### Screening films with (100) faces that contain phosphorus for a target ionisation energy

Sought here is a crystal among 8 films with (100) faces that contain phosphorus with an ionisation energy of 5.3 eV, within 0.1 eV. Values come from LDA in VASP, one candidate at a time.

The mean nearest-neighbour distance of each candidate is known from earlier calculations, as listed below.

| candidate | crystal structure | film | mean nearest-neighbour distance (Å) |
|---|---|---|---|
| GaIn2P3(100) | Imm2 | 4.0 Å | 2.345 |
| B3PN2(100) | Imm2 | 4.1 Å | 1.573 |
| In3AsP2(100) | Imm2 | 6.3 Å | 2.527 |
| Al3As2P(100) | I-4m2 | 9.9 Å | 2.382 |
| Ga3SbAsP(100) | Imm2 | 4.0 Å | 2.359 |
| Al3AsP2(100) | Imm2 | 3.9 Å | 2.303 |
| Al2Ga2InP5(100) | Imm2 | 5.8 Å | 2.354 |
| In5SbAs2P2(100) | I-4m2 | 4.3 Å | 2.532 |

Among films with (100) faces that contain phosphorus, earlier results show that a larger mean nearest-neighbour distance mostly goes with a lower ionisation energy, and the choice follows this.

The first candidate is Al3As2P(100), and its ionisation energy comes out as 5.6 eV. Since the result exceeds the target, In5SbAs2P2(100) follows, with a larger mean nearest-neighbour distance of 2.532 Å, and yields 5.0 eV. Linear estimate: a mean nearest-neighbour distance near 2.457 Å. The closest remaining candidate is In3AsP2(100) at 2.527 Å, which yields 5.3 eV. In3AsP2(100) meets the target of 5.3 eV with 5.3 eV, after three runs.